# The mean nearest-neighbour distance of Mn3Al6NiCu2 (P2/m) as a function of pressure

This exercise finds the pressure giving Mn3Al6NiCu2 (P2/m) a mean nearest-neighbour distance of 2.5050 Å, within 0.0020 Å. All runs are SevenNet-0 calculations in SevenNet. The choice of settings is limited to 0, 1.5, 3, 4.5 and 6 GPa.

We start at 1.5 GPa and obtain 2.5380 Å. So far the result is too high. We know that pressure usually brings the atoms closer together. This points to 4.5 GPa as the next setting, which gives 2.5157 Å. From the last two runs, a linear estimate gives roughly 5.9 GPa. The nearest setting is 6 GPa, with a result of 2.5063 Å. The result lies within the tolerance, and the target of 2.5050 Å is met after three runs.